Which of the 13 crystals of space group P-42_1m has a density of 4.07 g/cm³, within 0.20 g/cm³, is found by calculating candidates in turn with PBE in Quantum ESPRESSO. The candidates, with their known mean atomic mass:

| candidate | mean atomic mass (u) |
|---|---|
| SiGeO4 | 27.5 |
| TiSiO4 | 23.3 |
| WO3 | 58.0 |
| AlGaWO6 | 41.8 |
| TaWO4 | 71.5 |
| WSiO4 | 46.0 |
| TiGeO4 | 30.7 |
| WMoO4 | 57.3 |
| ZrHfO4 | 55.6 |
| ZrSiO4 | 30.6 |
| TaNbO4 | 56.3 |
| IrWO4 | 73.3 |
| HfTiO4 | 48.4 |

Within crystals of space group P-42_1m, earlier results show that candidates with a higher mean atomic mass mostly have a higher density. The next candidate is chosen accordingly. The first candidate is IrWO4. Its density comes out at 10.70 g/cm³. The value is above the target. The next candidate, TiSiO4, has a lower mean atomic mass of 23.3 u and yields 4.16 g/cm³. This crystal meets the target 4.07 g/cm³ within the tolerance, so it is the one sought. The search ends after two runs.